The aim is to find which of 11 crystals of three elements has a band gap of 1.2 eV, to within 0.1 eV. The band gap is calculated with LAK in VASP 6.6.1, one candidate at a time. All crystal structures were relaxed beforehand with PBE. The search is guided by the mean atomic mass, known for all candidates and given below.

```
candidate  structure  mean atomic mass (u)
Co2MoB4         Immm                  36.7
Mn2AlSb         P2_1                  64.7
KSbO2           R-3m                  48.2
YGa3N4         P-6m2                  44.3
ScGaN2        P4/mmm                  35.7
SnSiO4          R-3m                  35.1
AlBP2            R3m                  24.9
AlInP2           R3m                  50.9
Ti4NbN5         C2/m                  35.4
Zr2SiC          Pmmn                  55.6
TiSi3O8         C2/m                  21.7
```

Previous work on crystals of three elements shows that a higher mean atomic mass usually goes with a smaller band gap. Within crystals of three elements, this serves as a guide when choosing which candidate to calculate.

The search starts with Co2MoB4, which gives 0.0 eV. Too low, so the search moves to a lower mean atomic mass. AlBP2, at 24.9 u, yields 1.2 eV. This crystal matches the target within the tolerance and is the one sought.